Finding the strain along [1-100] under uniaxial stress that gives ZrAl4C4 (P-3m1) its wanted transverse strain

For ZrAl4C4 (P-3m1), we search for the strain along [1-100] under uniaxial stress that yields a transverse strain of 0.20 % within 0.05 %, running PBE calculations in the unnamed code. Runs are available at -2, -1, +1 and +2 % and at no other settings.

Starting at +2 %, we find -0.44 %. The current result is too low, and a crystal that is stretched in one direction usually shrinks across it. The next run therefore uses +1 % and yields -0.23 %. A linear estimate places the target at about -1.0 %. Taking the nearest available setting, -1 %, we obtain 0.23 %. This meets the target of 0.20 % within the tolerance, so no further runs are needed.